## Search over share of Si replaced by Ge for a target formation energy in Si3N4 (Fd-3m)

Calculations with PET-OMat-S+D3(BJ) in UPET were used to determine at which share of Si replaced by Ge the formation energy of Si3N4 (Fd-3m) comes to -0.53 eV/atom, within 0.05 eV/atom. Runs are available at 0, 33.3, 66.7, 83.3 and 100 % and at no other settings, which means the setting in question can only be one of these.

The first run, at 33.3 %, gives -0.90 eV/atom. The result falls short of the target, and a second point is needed to tell which way to move. At 0 %, the value is -1.19 eV/atom. From a straight line through the last two runs, the target should be reached at about 76 %. The next run is therefore made at 83.3 %, the nearest setting available, and gives -0.32 eV/atom. A linear estimate from the last two results places the target near 63 %. The closest setting available is 66.7 %, where the value is -0.50 eV/atom. This satisfies the tolerance, and the search is complete.